# Density of states near the Fermi level across crystals that contain aluminium: finding a crystal with a set value

Suppose a density of states near the Fermi level of 0.29 states/eV per atom is required, within 0.01 states/eV per atom. Which of 13 crystals that contain aluminium provides it? We calculate candidates one at a time, using GPAW with r2SCAN+D3(BJ). All geometries come from an earlier relaxation with PBE. The candidates, with their known mean atomic mass, are:

```
candidate	mean atomic mass (u)
AlGaSbN (R3m)	58
Al3GeB5 (Amm2)	23
Ba3Al3SiGe2 (R32)	74
Al3B5C (Amm2)	16
Al3SiB5 (Amm2)	18
AlGa3As2N2 (P3m1)	52
Al2Au (antifluorite)	84
AlSb (rock salt)	74
AlSb (Cmcm)	74
LiAl (Fd-3m)	17
Al2Sn (Immm)	58
AlGaAsN (R3m)	46
AlGa (Aem2)	48
```

Among crystals that contain aluminium, earlier results show that the density of states near the Fermi level is mostly higher where the mean atomic mass is higher. This rule guides the search. The first candidate is Al3B5C, whose density of states near the Fermi level comes out as 0.16 states/eV per atom. To bring the value up, the next candidate has a higher mean atomic mass: AlGa (48 u). It returns 0.15 states/eV per atom. Here the rule of thumb fails: AlGa lies further from the target, so more than mean atomic mass matters. The search proceeds. As the value falls short of the target, the next candidate should have a higher mean atomic mass. This is AlSb (rock salt), at 74 u, which gives 0.55 states/eV per atom. To bring the value down, AlGaSbN is calculated (mean atomic mass 58 u, lower): 0.29 states/eV per atom. Here we have found the crystal in question, and no further run is needed.